At what strain along [001] under uniaxial stress does Ba3ZrTi2O9 (Pmm2) reach a uniaxial stress of 1.512 GPa, within 0.300 GPa? I worked it out with PBEsol calculations in VASP. My runs are limited to -2, -1, +1 and +2 %, with nothing in between.

First I tried +2 %. That gives 2.631 GPa. The current value is too high. I went to +1 % because more stretching needs more tensile stress, and that run returned 1.478 GPa. Since this is within the tolerance, I ended the search here.